Here we look for a crystal with a mean nearest-neighbour distance of 3.05 Å, within 0.04 Å, among 15 crystals of space group Immm. One candidate at a time is calculated with PBE using the unnamed plane-wave code.

The mean atomic mass of each candidate is already known, as listed in the table below.

| candidate | mean atomic mass (u) |
|---|---|
| Mg3Zn2O5 | 28.4 |
| Ta3WSi8 | 79.3 |
| Hf2MoN3 | 82.5 |
| YSc2In2N5 | 47.8 |
| GeSnO4 | 42.6 |
| HfV3O8 | 38.3 |
| Sc2GaN3 | 33.6 |
| Sc3Ga2N5 | 34.4 |
| ZrHf2Si4SnO16 | 39.0 |
| TiNb2VO8 | 34.4 |
| Rb2NiTe2 | 97.0 |
| IrRu2 | 131.5 |
| Li2PdS2 | 36.9 |
| Pb3Se2S | 135.3 |
| Ti2GeSnO8 | 34.6 |

Among crystals of space group Immm, those with a higher mean atomic mass have mostly shown a larger mean nearest-neighbour distance in earlier results. That rule guides the choice here.

First on the list is Li2PdS2, which gives a mean nearest-neighbour distance of 2.38 Å. This is too low, so a crystal with a higher mean atomic mass is taken next: Rb2NiTe2, with 97.0 u. It gives 3.01 Å. This is the crystal we were looking for, so the search is finished.